Among 11 crystals of space group Immm, one with a maximum zone-centre phonon frequency without LO shift of 834.1 cm⁻¹, to within 20.0 cm⁻¹, is sought. Each candidate is calculated in turn with PBE in CP2K 2026.2. Earlier calculations provide the volume per atom of all candidates. They are listed here.

| candidate | volume per atom (Å³) |
|---|---|
| SnPb2S3 | 26.5 |
| Si2GeSnO8 | 9.6 |
| TiSi2SnO8 | 9.8 |
| HfSi2 | 16.1 |
| ZrTaSi2 | 17.0 |
| Zr2HfTiO8 | 12.3 |
| Al6Co2Pt | 15.9 |
| Lu2InN3 | 13.5 |
| AuPd2 | 16.2 |
| Ti2NbCN2 | 10.2 |
| CoPd2Si6 | 15.0 |

For crystals of space group Immm, earlier results link the volume per atom to the maximum zone-centre phonon frequency without LO shift: where the volume per atom is larger, the maximum zone-centre phonon frequency without LO shift is mostly lower. The choice of candidates follows this.

First, CoPd2Si6 is calculated: 354.9 cm⁻¹.

With the value too low, the next candidate is Si2GeSnO8, with a smaller volume per atom (9.6 Å³). It yields 842.1 cm⁻¹.

The search ends with this crystal, which meets the target of 834.1 cm⁻¹ after two runs.